Which shear strain between [110] and [001] brings the band gap of BaSrHf2O6 (P4/mmm) to a set value?

Which shear strain between [110] and [001] gives BaSrHf2O6 (P4/mmm) a band gap of 4.16 eV, to within 0.01 eV? Runs with SCAN in VASP settle the question. You start from structures that were already relaxed with r2SCAN. Only the settings 0, +1.2, +2.4 and +3.6 % are available for runs.

At 0 %, the first calculation yields 4.18 eV. The first value is too high, and the setting behind it already lies at the edge of the range. The remaining candidates all lie on one side, and +2.4 % comes next. It yields 4.06 eV. Since the results at 0 % and +2.4 % bracket the target, you try +1.2 %, which lies between them, and get 4.13 eV. No setting reaches the target of 4.16 eV. The neighbouring settings 0 % and +1.2 % give results on either side of it, but neither lies within the tolerance. The closer one is 0 %, with 4.18 eV. A straight line between the two results crosses the target at about +0.5 %.

The table below lists every run described above, in the order in which they were made.

```
strain (%)  band gap (eV)
0                    4.18
2.4                  4.06
1.2                  4.13
```